Finding the biaxial strain in the (100) plane that gives Co2NiRuSi8 (C2/m) a desired density

For Co2NiRuSi8 (C2/m), the biaxial strain in the (100) plane is sought at which its density comes to 5.34 g/cm³, within 0.01 g/cm³, by means of r2SCAN calculations performed with VASP 6.6.1. Calculations are available only at -2, -1, 0, +1 and +2 %, so the answer can be given only in terms of these settings.

Starting at 0 %, the first run returns 5.28 g/cm³. The present value is too low. Given that stretching a crystal usually lowers its density, the appropriate step is towards −1 %, and the run at that setting returned 5.34 g/cm³. Since this agrees with the target of 5.34 g/cm³ within the tolerance, no further runs are needed.